Finding the biaxial strain in the (001) plane at which Re2Cl5O4 (P1) reaches a target volume per atom

Here the biaxial strain in the (001) plane is varied until the volume per atom of Re2Cl5O4 (P1) comes to 21.482 Å³, allowing 0.030 Å³ either way. Each run is an r2SCAN+rVV10 calculation in VASP. Runs can be set up at -0.75, 0, +0.75 and +1.5 %, but not at any setting other than these.

The first run, at 0 %, gives 21.304 Å³. Here it helps to recall that stretching a crystal usually gives it more volume. The value is currently too low, so the next run uses +0.75 % and gives 21.499 Å³. That falls within the tolerance around the target, which ends the search.